## Search for a target band gap among sheets that contain aluminium

Which of 11 sheets that contain aluminium has a band gap of 1.75 eV, to within 0.08 eV? The band gap is obtained candidate by candidate from PBEsol calculations in GPAW.

From earlier calculations, the candidates have the following values of mean nearest-neighbour distance.

| candidate | mean nearest-neighbour distance (Å) |
|---|---|
| AlInS2 | 2.42 |
| AlGa2Sb3Te9 | 2.84 |
| NbAlTe2Se2 | 2.61 |
| AlGa2Sb3S9 | 2.51 |
| AlIn5TeSe3S2 | 2.53 |
| Al3GaIn2Se4S2 | 2.42 |
| Al8Te2Se5S | 2.45 |
| Al2InSe2S | 2.41 |
| AlGa2Sb3Se9 | 2.64 |
| Al5GaTe3Se3 | 2.51 |
| AlSbTe2Se | 2.81 |

Earlier calculations on sheets that contain aluminium indicate that mean nearest-neighbour distance and band gap mostly move in opposite directions: a larger mean nearest-neighbour distance usually accompanies a smaller band gap. The candidates are chosen accordingly.

For the first candidate, AlGa2Sb3S9, the calculation gives 0.87 eV. As the result falls short of the target, the next candidate has a smaller mean nearest-neighbour distance. This is Al2InSe2S, at 2.41 Å, which gives 1.95 eV. The value lies above the target. The search therefore moves to Al8Te2Se5S, with a larger mean nearest-neighbour distance of 2.45 Å, and obtains 1.71 eV. With its result inside the tolerance, this crystal is the one sought, and no further candidates are examined.